### The mean nearest-neighbour distance of Ti2Ta3NbC6 (C2) as a function of pressure

For Ti2Ta3NbC6 (C2), we seek the pressure at which the mean nearest-neighbour distance equals 2.1744 Å within 0.0020 Å, using PBE calculations in VASP. For reference, the available settings are 0, 5, 10 and 20 GPa, and no others.

At 0 GPa, the first calculation yields 2.1981 Å. It is known that pressure usually brings the atoms closer together. With the current value too high, the next setting to try is 5 GPa, which yields 2.1860 Å.

A straight line through the last two runs reaches the target at about 9.8 GPa. The nearest available setting is 10 GPa, which gives 2.1748 Å. This lies within the tolerance, so the search ends after three runs.